From a set of 15 crystals that contain zinc, a crystal with a Young's modulus of 81.1 GPa, allowing a deviation of 6.0 GPa, is to be found. Each candidate is calculated individually in MACE at the MACE-MPA-0 level.

Below, each candidate is listed with its formation energy from earlier calculations.

```
candidate	structure	formation energy (eV/atom)
Mg2Zn3CdO6	Pm	-1.82
ZnCd2HgS4	Pm	-0.54
TiZn2SnO6	C2/m	-2.08
LaZnPO	R-3m	-1.98
Mg2Zn2Te3Se	R3m	-0.72
LaZnPd2	P6_3/mmc	-0.77
SrCa3Zn2N4	Amm2	-0.70
Zn4Bi3Sb	P-6m2	0.09
Mg2ZnCdO4	R-3m	-2.03
ZnSnSb2	I-42d	-0.06
MgZn2P2	P-3m1	-0.37
ZrZn4Bi2P2	P4/mmm	-0.10
MgZnH4Se2O10	P-1	-1.32
HfZnCdSnO6	R3	-2.17
ZnPb2Se2S	Cm	-0.52
```

For crystals that contain zinc, it is known from earlier results that a higher formation energy is mostly accompanied by a lower Young's modulus. This trend is used to select the next candidate.

The first candidate is TiZn2SnO6, for which a Young's modulus of 168.9 GPa is obtained. This result is above the target, so a crystal with a higher formation energy is taken next: LaZnPd2, whose formation energy is -0.77 eV/atom. It gives 76.9 GPa. With this result inside the tolerance, the crystal is identified as the one sought, after two runs.